Which of 9 crystals of space group P2/m has a minimum direct gap of 5.128 eV, within 0.200 eV? To answer this, the minimum direct gap was calculated for one candidate at a time with r2SCAN+D3(BJ) in GPAW 26.7.0. For every crystal, the structure entering these calculations had first been relaxed with PBE+D3(BJ). For each candidate, the known mean atomic mass is given in the following table.

<table>
<tr><th>candidate</th><th>mean atomic mass (u)</th></tr>
<tr><td>MgZnCl4</td><td>38.6</td></tr>
<tr><td>GaCuCl4</td><td>45.8</td></tr>
<tr><td>GeSn3Se8</td><td>88.4</td></tr>
<tr><td>GaCuBr4</td><td>75.5</td></tr>
<tr><td>GeSnS4</td><td>53.3</td></tr>
<tr><td>GeSn3O8</td><td>46.4</td></tr>
<tr><td>CaMgCd2Cl8</td><td>47.7</td></tr>
<tr><td>GeSnSe2S2</td><td>68.9</td></tr>
<tr><td>SnSeS</td><td>76.6</td></tr>
</table>

Earlier results for crystals of space group P2/m show that those with a higher mean atomic mass mostly have a smaller minimum direct gap. This trend guided the choice of candidates.

The first candidate is GeSnS4, with a calculated minimum direct gap of 1.307 eV.

Below target. Next is MgZnCl4, chosen for its lower mean atomic mass (38.6 u), with the result 5.141 eV.

At 5.141 eV, MgZnCl4 meets the target, which completes the search after two runs.